## What biaxial strain in the (0001) plane gives BN (P6_3/mmc) the band gap we are after

The question is simple: for which biaxial strain in the (0001) plane does the band gap of BN (P6_3/mmc) come to 5.587 eV, within a margin of 0.008 eV? Calculations with HSE06 in Quantum ESPRESSO supply the answer. Each structure had first been relaxed with r2SCAN+rVV10, a separate method from that used for the calculations themselves. The calculations can only be run at a fixed set of settings, however: -3, -2, -1 and 0 %.

Starting at 0 %, we obtain 5.481 eV.

The search began at an extreme setting, and the result came out too low. That leaves settings on one side only. Trying −2 % next gives 5.583 eV.

That lies within the tolerance, and no further runs are needed.